Target: a shortest interatomic distance of 2.583 Å ± 0.006 Å for MgS (rock salt). Setting varied: pressure. Method: PBE, run in the unnamed code. Runs are possible only at the following settings: -2, -1, 0, 0.3, 0.7, 1.5, 3, 5, 7.5 and 10 GPa.

First run: 0 GPa, giving 2.615 Å. So far the value is too high, and pressure usually brings the atoms closer together. Hence the next run uses 0.7 GPa. Result: 2.607 Å.

Drawing a straight line through the last two results puts the target near 2.80 GPa. The run at 3 GPa, the nearest setting, gives 2.582 Å. The target 2.583 Å is met within the tolerance, and the search ends.